Selecting crystals of four elements by minimum direct gap

The target is a minimum direct gap of 2.113 eV, within 0.100 eV, among 12 crystals of four elements. Each candidate is calculated in turn with PBEsol, using Quantum ESPRESSO.

Below, the volume per atom of each candidate is given as found in earlier calculations.

| candidate | volume per atom (Å³) |
|---|---|
| KV2HO6 (R3) | 12.32 |
| K2TaNbO6 (Pmm2) | 12.66 |
| Al3In2As4P (Imm2) | 24.30 |
| BaTi2PbO6 (R3m) | 12.49 |
| Ca3Ti2SnO9 (Cmmm) | 11.93 |
| Cs2AgSbF6 (Fm-3m) | 19.52 |
| Ca2ScNbO6 (P4/mmm) | 12.70 |
| Al4SbAs2P (Amm2) | 23.71 |
| Ba2TaAlO6 (Fm-3m) | 12.51 |
| Zn6TeSe3S2 (P3m1) | 22.13 |
| Y6ScInN8 (R-3m) | 13.67 |
| YAl2GaN4 (Pmmm) | 10.34 |

For crystals of four elements, earlier results show that the minimum direct gap is mostly smaller where the volume per atom is larger. This rule guides which candidate comes next.

Ca3Ti2SnO9 comes first. Its minimum direct gap is 2.764 eV.

With the result too high, Y6ScInN8 is chosen for its larger volume per atom of 13.67 Å³. It returns 0.777 eV.

Since the result falls short of the target, BaTi2PbO6 follows, its volume per atom being smaller at 12.49 Å³. The result is 2.459 eV.

A straight line through the last two results puts the target at a volume per atom of about 12.73 Å³. Of the remaining candidates, Ca2ScNbO6 comes nearest (12.70 Å³) and gives 1.418 eV.

The value is below the target. A candidate with a smaller volume per atom, Ba2TaAlO6 at 12.51 Å³, gives 3.655 eV.

Since the result exceeds the target, K2TaNbO6 follows, its volume per atom being larger at 12.66 Å³. The result is 2.075 eV.

With this result, the crystal sought has been found, and the search stops after six runs.